We calculate the volume per atom of 10 crystals of space group I-42d one by one with PBEsol in Quantum ESPRESSO 7.5 until one reaches 21.363 Å³ within 0.600 Å³.

We already know the mean atomic mass of all candidates, as the following table shows.

```json
[
  {"candidate": "AlCuSe2", "mean atomic mass (u)": 62.1},
  {"candidate": "MgSiSb2", "mean atomic mass (u)": 74.0},
  {"candidate": "Mg2GeO4", "mean atomic mass (u)": 26.5},
  {"candidate": "CuInS2", "mean atomic mass (u)": 60.6},
  {"candidate": "BeSiN2", "mean atomic mass (u)": 16.3},
  {"candidate": "Ge2SnN4", "mean atomic mass (u)": 45.7},
  {"candidate": "CuGeP2", "mean atomic mass (u)": 49.5},
  {"candidate": "GeS2", "mean atomic mass (u)": 45.6},
  {"candidate": "InAgSe2", "mean atomic mass (u)": 95.2},
  {"candidate": "CdZnS2", "mean atomic mass (u)": 60.5}
]
```

The search relies on earlier results for crystals of space group I-42d, in which a higher mean atomic mass mostly comes with a larger volume per atom.

Our first calculation, for CuInS2, yields a volume per atom of 20.707 Å³. The result is too low, so we move to a crystal with a higher mean atomic mass: AlCuSe2, with 62.1 u. It gives 21.214 Å³. This is the crystal in question, and the search ends after two runs.